The aim was to find which of 13 crystals that contain selenium has a band gap of 2.0 eV to within 0.1 eV. Candidates were calculated one after another with VASP 6.6.1 at the mBJ level. The atomic positions and cell parameters had been optimized with PBE+D3(BJ) before these calculations were performed.

The mean atomic mass of each candidate, which is already known, is listed in the following table.

| candidate | structure | mean atomic mass (u) |
|---|---|---|
| InBi2SbSe6 | Cm | 112.84 |
| Ga2SeS | P6_3mc | 62.62 |
| Sb2Se3 | Pnma | 96.09 |
| Bi2Sb2Te5Se | P2/m | 137.85 |
| Bi2Se3 | R-3m | 130.97 |
| WMoSe4 | P-6m2 | 99.28 |
| MoSe2 | P6_3/mmc | 84.63 |
| W4Se7S | Cm | 110.02 |
| W3MoSe6S2 | Pm | 98.78 |
| Sn3Se2S4 | Cm | 71.37 |
| InBi2SbTe3Se3 | Cm | 127.43 |
| GeSn3Se8 | P-3m1 | 88.38 |
| As2SeSI2 | Pmn2_1 | 85.78 |

Earlier results for crystals that contain selenium show that those with a higher mean atomic mass mostly have a smaller band gap. This trend was used to guide the choice of candidates.

For As2SeSI2, the first candidate, the band gap was calculated as 1.5 eV.

The result lay below the target. Accordingly, a candidate with a lower mean atomic mass was selected, namely Ga2SeS (62.62 u), which gave 2.0 eV.

This crystal is therefore the one that was sought, and the search was ended.